Calculations with GFN1-xTB in tblite are used to find out at which strain along [11-20] under uniaxial stress the density of WMoSe2S2 (P3m1) equals 7.728 g/cm³, within 0.008 g/cm³. Only the following settings are available for runs: -1, 0, +1 and +2 %.

A first calculation at 0 % yields 7.669 g/cm³. Here stretching a crystal usually lowers its density. With the value so far too low, that places the next run at -1 %, and the result there is 7.724 g/cm³. Since this is within the tolerance, the search is finished after two runs.